We want the volume per atom of Cd4Hg2Te5S (P3m1) to come to 35.098 Å³, within 0.030 Å³, and ask which strain along [0001] under uniaxial stress achieves this. The answer comes from MACE-MPA-0 calculations in MACE. Only the settings -2, -1, 0, +1 and +2 % are open to calculation, and no values in between can be tried.

The first run, at 0 %, gives 35.268 Å³. So far the value is too high. Physics gives a clear hint here: stretching a crystal usually gives it more volume. Following that hint, we move to -2 % and obtain 34.927 Å³. Drawing a straight line through the last two results, we expect the target at roughly -1.0 %. We run at -1 %, the closest available setting, and obtain 35.096 Å³. The run at -1 %, with 35.096 Å³, meets the target, and we stop after three runs.